### Finding the biaxial strain in the (001) plane at which Cd3SeS2 (C2/m) has the desired volume per atom

Calculations with PBEsol, run in VASP 6.6.1, are used to find the biaxial strain in the (001) plane that gives Cd3SeS2 (C2/m) a volume per atom of 20.187 Å³ within 0.040 Å³. Runs can be carried out at the following settings only: -3.6, -2.4, -1.2 and 0 %.

A first run is made at -1.2 %. It gives 20.419 Å³.

It is known that stretching a crystal usually gives it more volume. With the current value too high, this points to -2.4 % as the next setting, which gives 20.163 Å³. The target is reached at -2.4 %, where the value is 20.163 Å³.